**Selecting one of the crystals that contain tellurium by its minimum direct gap**

Among 10 crystals that contain tellurium, I looked for one with a minimum direct gap of 1.109 eV (within 0.050 eV), calculating candidates one by one with SCAN in VASP. Structural relaxation was carried out separately, with PBE, prior to these calculations. The mean atomic mass of each candidate is already known and is listed below.

| candidate | structure | mean atomic mass (u) |
|---|---|---|
| Pb5Te4S | I4/mmm | 157.85 |
| Cd6Te5Se | P31m | 115.95 |
| Pb4Te2SeS | Pmm2 | 149.38 |
| CdTe | P3_121 | 120.00 |
| Mg4TeSe3 | R3m | 57.72 |
| Cd4TeSe3 | P-43m | 101.77 |
| W2TeO9 | Cmmm | 53.27 |
| Na2Bi2Te3Se | Imm2 | 115.71 |
| ZnCd4Te3S2 | R3m | 96.19 |
| Pb5Te4S | R3m | 157.85 |

Among crystals that contain tellurium, a higher mean atomic mass has generally gone together with a smaller minimum direct gap in earlier results. The selection here is guided accordingly.

The first candidate is CdTe, with a calculated minimum direct gap of 0.340 eV. That is too low, so the next candidate should have a lower mean atomic mass: Mg4TeSe3, at 57.72 u. It gave 2.072 eV. A linear estimate from the last two results points to a mean atomic mass near 92.35 u. The closest remaining candidate is ZnCd4Te3S2, at 96.19 u, which gives 0.385 eV. I have to report that the search did not turn up the crystal. From the data collected so far, and following the selection rule, its mean atomic mass ought to lie between 57.72 u and 96.19 u. No candidate that has not yet been tried sits in that window. For reference, the closest result was 0.385 eV for ZnCd4Te3S2.